The biaxial strain in the (001) plane is varied until the strain normal to the plane of Nb5VN3 (Cm), calculated with PET-MAD-S 1.6 in UPET, lies within 0.20 % of -0.84 %. Calculations are available only at -1.5, -0.75, +0.75 and +1.5 %.

The search starts at +1.5 %, which gives -1.59 %.

So far the result is too low, and a crystal that is stretched in a plane usually gets thinner across it. The search therefore continues with -0.75 %, giving 0.81 %.

A straight line through the last two runs reaches the target at about +0.80 %. The nearest available setting, +0.75 %, gives -0.81 %.

That is close enough to -0.84 %. The search needed three runs in all.